For Mg (hcp), the task is to find the biaxial strain in the (0001) plane at which the Fermi velocity comes to 10.19 ×10⁵ m/s, give or take 0.01 ×10⁵ m/s. The runs were done with PBEsol in Elk. The structures were not relaxed with the same method. That step had been done with r2SCAN beforehand. One thing to be aware of is that the setting cannot be varied freely. Runs are possible at 0, +1, +2 and +3 % and at no other values.

At 0 %, the starting point, the result is 10.37 ×10⁵ m/s. Starting at an extreme setting has a useful consequence here: the value was too high, so every remaining candidate lies on the same side. The next run used +1 % and returned 10.28 ×10⁵ m/s. The last two points, joined by a straight line, hit the target at about +2.0 %. The nearest setting to that is +2 %, which comes out at 10.19 ×10⁵ m/s. This is close enough to the target of 10.19 ×10⁵ m/s, and the search ends after three runs.